The aim is to find, among 16 crystals of space group P-4m2, one with a density of 2.603 g/cm³, within 0.200 g/cm³. Candidates are calculated one by one with AM05 in Quantum ESPRESSO 7.5.

The table lists the known mean atomic mass of each candidate.

| candidate | mean atomic mass (u) |
|---|---|
| GaAlSb2 | 85.06 |
| In4As3P | 89.38 |
| Li2MnCoP2 | 31.62 |
| Al4As3P | 45.46 |
| GaInAs2 | 83.60 |
| YGaN2 | 46.66 |
| AlBP2 | 24.93 |
| GeSiC2 | 31.18 |
| HfSiC2 | 57.65 |
| Cd2TeSe | 107.85 |
| MoSiC2 | 37.01 |
| MgCdTe2 | 97.98 |
| Zn2TeSe | 84.33 |
| HfSnO4 | 60.20 |
| MgCdSe2 | 73.66 |
| TiSiC2 | 24.99 |

Among crystals of space group P-4m2, earlier results link a higher mean atomic mass to a higher density in most cases. The search uses this.

The search starts with MoSiC2, which gives 5.299 g/cm³. Too high, so the search moves to a lower mean atomic mass and takes TiSiC2 (24.99 u), which yields 3.562 g/cm³. Since the result lies above the target, AlBP2 comes next, with a lower mean atomic mass of 24.93 u. Its value is 2.627 g/cm³. That matches the target of 2.603 g/cm³, so this is the crystal sought. The search ends after three runs.